## Tuning the electron affinity of CdTe (wurtzite) by thickness of a film with (11-20) faces

Using PBEsol in the unnamed code, we search for the thickness of a film with (11-20) faces that gives CdTe (wurtzite) an electron affinity of 3.617 eV, within 0.030 eV. Only the settings 4.6, 6.9, 9.2 and 11.5 Å were available for the calculations.

The first run, at 11.5 Å, gives 3.860 eV.

Our first run used the outermost setting there is, and the value it gave is too high. That leaves just one side to explore, so we move on to 6.9 Å, which yields 3.630 eV.

The result is within the tolerance, so the search is complete after two runs in total.